A crystal among lanthanum-doped crystals with the target change in volume per atom

The question was which of these 9 lanthanum-doped crystals reaches a change in volume per atom of -1.8 %, give or take 0.1 %. I worked through them one by one with r2SCAN in the unnamed plane-wave code. I already had the distance to the site's neighbours of every candidate from previous calculations, listed below.

```
candidate	crystal structure	defect	mean distance to neighbours (Å)
ZrO2	rutile	La-doped, cell of 24 atoms	2.349
Sr2NiTeO6	I4/m	La-doped, cell of 50 atoms	2.623
YP	rock salt	La-doped, cell of 32 atoms	2.915
Ba3Al3Ga2	P6_3/mmc	La-doped, cell of 32 atoms	3.538
ThSbTe	P4/nmm	La-doped, cell of 24 atoms	3.339
BaZrO3	I4/mcm	La-doped, cell of 30 atoms	2.337
ThCu2Si2	I4/mmm	La-doped, cell of 25 atoms	3.182
CaNbPd6	P4/mmm	La-doped, cell of 32 atoms	2.935
ThGeO4	I4_1/amd	La-doped, cell of 36 atoms	2.481
```

Earlier results for lanthanum-doped crystals show that those with a larger distance to the site's neighbours mostly have a smaller change in volume per atom, so I used that to guide my choice. First up was La-doped ZrO2, at 4.6 %. That was too high. I tried La-doped Ba3Al3Ga2 next, with a distance to the site's neighbours of 3.538 Å, which is larger, and found -1.8 %. So this one fits, and I did not need to look further.